### Which of the crystals of space group I-4m2 has the required effective electron mass

Which of 12 crystals of space group I-4m2 has an effective electron mass of 1.508 mₑ, within 0.020 mₑ? To answer this, we calculate the effective electron mass of one candidate after another with PBE in VASP 6.6.1. For each candidate, the minimum direct gap has already been calculated. The table gives these values.

| candidate | minimum direct gap (eV) |
|---|---|
| TaInSi2O8 | 3.8 |
| ZnCd2Se3 | 0.6 |
| Mg5Te2SeS2 | 1.9 |
| Zn5Te2SeS2 | 0.9 |
| AlGa4As5 | 0.4 |
| Cd5Te2SeS2 | 0.4 |
| MgZn4O5 | 1.0 |
| MgZn4S5 | 2.2 |
| La3Ge2N3O4 | 0.9 |
| RbMg2AsS | 0.9 |
| Cd5Te3Se2 | 0.4 |
| KNaPdH4 | 2.3 |

Among crystals of space group I-4m2, a larger minimum direct gap has mostly gone together with a larger effective electron mass in earlier results. We use this tendency to choose among the candidates. The first calculation, for AlGa4As5, yields an effective electron mass of 0.029 mₑ. As the result is too low, we proceed to TaInSi2O8, whose minimum direct gap of 3.8 eV is larger. The calculation gives 1.504 mₑ. This crystal is therefore the one sought, and the search ends here.